Which of these 11 crystals that contain gallium has a formation energy of -2.440 eV/atom, within 0.100 eV/atom? The formation energy is calculated for one candidate at a time with MACE-MPA-0+D3(BJ) in MACE. From earlier calculations, we already know the mean nearest-neighbour distance of every candidate. The table lists them.

```
candidate    structure  mean nearest-neighbour distance (Å)
GaAl3N4           R-3m                               2.0296
GaInSb2          P-4m2                               2.7068
Sc2AlGaO6          R-3                               1.9394
YAlGa2O6            R3                               1.9499
GdGa3O6             R3                               1.9778
YMgGaO4           I4mm                               1.9357
GaInTe2            R3m                               2.6727
GaIn3Sb4         P-43m                               2.7273
AlGa2In3Sb6         Cm                               2.7069
Ga4Te2SeS           Pm                               2.4632
GaInS2            C2/m                               2.3977
```

For crystals that contain gallium, the mean nearest-neighbour distance and the formation energy have mostly risen together in earlier results. So we pick candidates with that in mind.

The first candidate is GaInSb2. Its formation energy comes out at -0.069 eV/atom.

Since the result is too high, we turn to GaAl3N4, which has a smaller mean nearest-neighbour distance (2.0296 Å). It gives -1.111 eV/atom.

The last result sits above the target. Next comes YMgGaO4, with its smaller mean nearest-neighbour distance of 1.9357 Å, and it gives -2.669 eV/atom.

Drawing a straight line through the last two results, the target should lie near a mean nearest-neighbour distance of 1.9495 Å. The closest remaining candidate is YAlGa2O6 (1.9499 Å), which gave -2.731 eV/atom.

The rule of thumb fails for YAlGa2O6, whose result moved away from the target. The mean nearest-neighbour distance is clearly not the whole story. Since the result is too low, we turn to GdGa3O6, which has a larger mean nearest-neighbour distance (1.9778 Å). It gives -2.425 eV/atom.

This is the crystal we were looking for, so the search stops here.